One at a time, 9 magnesium vacancies are calculated with PBEsol in the unnamed code until one gives a defect formation energy of 7.7 eV within 0.3 eV.

Earlier calculations give the outward shift of the neighbours of each candidate, as listed below.

| candidate | crystal structure | defect | mean outward shift of neighbours (Å) |
|---|---|---|---|
| MgSiO3 | R3c | Mg vacancy, cell of 39 atoms | 0.088 |
| Mg2TeS | P3m1 | Mg vacancy (next to 1 S and 3 Te), cell of 35 atoms | -0.296 |
| Mg3MnZn2O6 | P3m1 | Mg vacancy (site 1 of 3), cell of 35 atoms | 0.154 |
| Mg2Zn3CdO6 | R3 | Mg vacancy (site 2 of 2), cell of 23 atoms | 0.197 |
| LaMgGa | P-62m | Mg vacancy, cell of 26 atoms | -0.011 |
| MgCdSiSnO6 | R3 | Mg vacancy, cell of 69 atoms | 0.115 |
| MgZn2O3 | P6_3mc | Mg vacancy, cell of 47 atoms | 0.199 |
| Mg4Pd3 | R-3 | Mg vacancy (next to 2 Mg and 6 Pd), cell of 27 atoms | -0.307 |
| NaMgAs | P4/nmm | Mg vacancy, cell of 47 atoms | 0.104 |

Within magnesium vacancies, previous results link a larger outward shift of the neighbours mostly to a higher defect formation energy. The next candidate is chosen with this in mind. For the Mg vacancy in LaMgGa, the first candidate, the calculated defect formation energy is 1.5 eV. Since the value is too low, the Mg vacancy in Mg2Zn3CdO6 is tried next, having a larger outward shift of the neighbours of 0.197 Å. It yields 8.5 eV. A straight line through the last two results puts the target at an outward shift of the neighbours of about 0.173 Å. Closest among those left is the Mg vacancy in Mg3MnZn2O6 (0.154 Å), which gives 5.5 eV. Combining the completed calculations with the search criterion places the outward shift of the neighbours of the sought crystal between 0.154 Å and 0.197 Å. None of the untested candidates lies within this window. Among the crystals computed so far, the Mg vacancy in Mg2Zn3CdO6 came closest, with 8.5 eV.